I searched 14 films that contain strontium for a surface energy of 0.331 J/m², with a tolerance of 0.030 J/m², calculating one candidate at a time with MACE-MPA-0 in MACE.

Here is the mean nearest-neighbour distance for each candidate, taken from earlier calculations:

```json
[
  {"candidate": "SrPd2Ge2(100)", "crystal structure": "I4/mmm", "film": "8.7 Å", "mean nearest-neighbour distance (Å)": 2.646},
  {"candidate": "SrIn2SbP(11-20)", "crystal structure": "P6_3mc", "film": "4.4 Å", "mean nearest-neighbour distance (Å)": 2.728},
  {"candidate": "Sr2ZrHfO6(100)", "crystal structure": "I4/m", "film": "5.7 Å", "mean nearest-neighbour distance (Å)": 2.101},
  {"candidate": "SrCaTi2O6(100)", "crystal structure": "I-42m", "film": "10.9 Å", "mean nearest-neighbour distance (Å)": 1.994},
  {"candidate": "BaSrO2(11-20)", "crystal structure": "P-6m2", "film": "5.5 Å", "mean nearest-neighbour distance (Å)": 2.431},
  {"candidate": "SrZrO2(11-20)", "crystal structure": "R3m", "film": "5.5 Å", "mean nearest-neighbour distance (Å)": 2.122},
  {"candidate": "BaSrHfTiO6(100)", "crystal structure": "I-4", "film": "8.5 Å", "mean nearest-neighbour distance (Å)": 2.079},
  {"candidate": "SrFe2As2(101)", "crystal structure": "I4/mmm", "film": "11.3 Å", "mean nearest-neighbour distance (Å)": 2.493},
  {"candidate": "Sr2CdPt2(100)", "crystal structure": "Immm", "film": "6.8 Å", "mean nearest-neighbour distance (Å)": 2.846},
  {"candidate": "SrCuO2(001)", "crystal structure": "Cmcm", "film": "4.0 Å", "mean nearest-neighbour distance (Å)": 2.015},
  {"candidate": "Sr3CrN3(0001)", "crystal structure": "P6_3/m", "film": "10.5 Å", "mean nearest-neighbour distance (Å)": 2.105},
  {"candidate": "Sr2HfSiO6(110)", "crystal structure": "Fm-3m", "film": "8.2 Å", "mean nearest-neighbour distance (Å)": 1.968},
  {"candidate": "SrZn2Sb2(11-20)", "crystal structure": "P-3m1", "film": "6.7 Å", "mean nearest-neighbour distance (Å)": 2.809},
  {"candidate": "BaSrBi(010)", "crystal structure": "Imm2", "film": "10.4 Å", "mean nearest-neighbour distance (Å)": 3.499}
]
```

Among films that contain strontium, a larger mean nearest-neighbour distance has mostly gone with a lower surface energy in earlier results. I relied on that when picking candidates.

1. The first candidate is SrZrO2(11-20), and its surface energy comes out as 0.456 J/m².
2. With the value too high, the next candidate is BaSrO2(11-20), with a larger mean nearest-neighbour distance (2.431 Å). It yields 0.755 J/m².
3. That result for BaSrO2(11-20) goes against the trend, so the mean nearest-neighbour distance alone doesn't decide it. I continued from this point. Since the value is too high, the next choice is Sr2CdPt2(100), whose mean nearest-neighbour distance is larger at 2.846 Å. The result is 0.714 J/m².
4. Since the value is too high, the next choice is BaSrBi(010), whose mean nearest-neighbour distance is larger at 3.499 Å. The result is 0.317 J/m².

So this is the crystal I was looking for.